Which of 8 films that contain indium has a work function within 0.02 eV of 4.52 eV? Candidates are calculated one by one with PBE in VASP 6.6.1. Earlier calculations give the mean nearest-neighbour distance for every candidate, as shown in the following table.

```
candidate,crystal structure,film,mean nearest-neighbour distance (Å)
InNi4Sb(11-20),P-6m2,8.6 Å,2.54
InNiCu(11-20),P3m1,6.5 Å,2.57
In5As3N2(001),–,"14 Å, N at the surface",2.54
In2SbAs(11-20),R-3m,6.2 Å,2.83
Al2InBi2As(010),Cm,6.7 Å,2.62
Al3In3Ag2(100),–,"10 Å, In at the surface",2.83
InAu2BiSb2(11-20),R3m,9.3 Å,2.79
GaInSbAs(010),Pmm2,19.8 Å,2.64
```

The candidates are films that contain indium. For such films that contain indium, earlier results link a larger mean nearest-neighbour distance with a smaller work function in most cases. The choice relies on this link.

InAu2BiSb2(11-20) is calculated first and gives 4.28 eV.

The value falls short of the target, so the search moves to a smaller mean nearest-neighbour distance. GaInSbAs(010), at 2.64 Å, gives 4.44 eV.

Joining the two most recent results by a straight line indicates a mean nearest-neighbour distance of about 2.57 Å. Among those left, InNiCu(11-20) (2.57 Å) lies nearest and gives 4.46 eV.

Since the value is below the target, a crystal with a smaller mean nearest-neighbour distance is chosen next. This is InNi4Sb(11-20) (2.54 Å), which gives 4.52 eV.

After four runs, InNi4Sb(11-20) gives 4.52 eV and meets the target.